Our question: at what share of Mg replaced by Zn does the effective electron mass of Mg4SiSnO8 (F-43m) reach 0.268 mₑ, within 0.005 mₑ? We answer it with r2SCAN calculations in the unnamed code. Runs are possible at 0, 25, 50, 75 and 100 %, and at no other setting.

We begin with a run at 50 %. It returns 0.307 mₑ. We are too high, and one point says nothing about the slope. Next we run at 0 %, and get 0.362 mₑ. From a straight line through the last two results, we expect the target near 85 %. The nearest setting on offer is 75 %. There we get 0.288 mₑ. Draw a straight line through the last two runs. It reaches the target at about 95 %. The nearest available setting is 100 %. It gives 0.270 mₑ. That meets the tolerance. No further runs are needed.